# A wanted minimum direct gap for Ta2O5 (Cmmm), reached by changing the shear strain between [010] and [100]

This search looks for the shear strain between [010] and [100] that gives Ta2O5 (Cmmm) a minimum direct gap of 2.893 eV, within 0.010 eV. All runs use LDA in VASP. Calculations can be done for 0, +1.5, +3 and +4.5 % and for no other settings.

At 0 %, the first calculation gives 2.675 eV. Run one was at an extreme setting. The value was below the target. Only one direction is left to search. +1.5 % was tried next. Result: 2.721 eV. The last step went the right way but not far enough. The next run is at +3 %. It gives 2.806 eV. The last two points on a straight line give about +4.5 % for the target. The run goes to +4.5 %, the nearest option, and gives 2.895 eV. +4.5 % gives 2.895 eV, which meets the target. Four runs were needed.

Here are the runs, in the order in which they were done.

```
strain (%)  minimum direct gap (eV)
0                             2.675
1.5                           2.721
3                             2.806
4.5                           2.895
```